To answer at which share of Pd replaced by Ir the lattice parameter c of NiPdSi (P-62m) reaches 3.630 Å within 0.010 Å, runs with PBEsol in VASP 6.6.1 are carried out. Within this work, runs are possible at 0, 33.3, 66.7 and 100 % and at no other settings.

First, 100 % is tried, giving 3.670 Å. A value that is too high at an end of the range leaves just one direction to go. So the search moves to 33.3 %. This run gives 3.560 Å. From a straight line through the last two points, about 76 % should reach the target. Running at the nearest setting, 66.7 %, gives 3.627 Å. The tolerance is satisfied at this point, which concludes the search.